Among 14 cadmium-doped crystals, which one has a change in volume per atom of 1.79 % (within 0.10 %)? We compute candidates singly with PBEsol in Quantum ESPRESSO.

Earlier calculations supply the distance to the site's neighbours for all candidates. We list them in the table below.

```
candidate  crystal structure                      defect  mean distance to neighbours (Å)
LiNbO3                  C2/m  Cd-doped, cell of 30 atoms                           2.2630
LaMgNi4                F-43m  Cd-doped, cell of 24 atoms                           2.9589
AlF3                    R-3c  Cd-doped, cell of 32 atoms                           2.0892
AlB2N3                 I-4m2  Cd-doped, cell of 30 atoms                           2.0438
ScInO3              P6_3/mmc  Cd-doped, cell of 30 atoms                           2.3031
Sc2GaN3                P-3m1  Cd-doped, cell of 24 atoms                           2.2870
Sc2AlInN4               Pmm2  Cd-doped, cell of 32 atoms                           2.3660
AlP              zinc blende  Cd-doped, cell of 32 atoms                           2.5074
AlInO2              P6_3/mmc  Cd-doped, cell of 32 atoms                           2.3158
Hg2TeS                  P3m1  Cd-doped, cell of 36 atoms                           2.7060
Ag5Au                  P-3m1  Cd-doped, cell of 24 atoms                           2.8864
NbAu3Te4               P-43m  Cd-doped, cell of 32 atoms                           2.7757
ScAl3N4                 P3m1  Cd-doped, cell of 32 atoms                           2.1795
KCr2TlF6               Fm-3m  Cd-doped, cell of 40 atoms                           3.0298
```

Among cadmium-doped crystals, a larger distance to the site's neighbours mostly goes with a smaller change in volume per atom, according to earlier results. This guides our choice of candidates. Cd-doped AlB2N3 comes first. Its change in volume per atom is 2.85 %. That is too high, so we take a crystal with a larger distance to the site's neighbours: Cd-doped LiNbO3, with 2.2630 Å. It gives 4.39 %. The result for Cd-doped LiNbO3 moves away from the target, against the rule of thumb, so the distance to the site's neighbours is not all that counts. The search continues. Since the value is too high, we choose Cd-doped NbAu3Te4, with a larger distance to the site's neighbours of 2.7757 Å, and obtain 1.84 %. This meets the target 1.79 %, so this crystal is the one we look for. The search ends after three runs.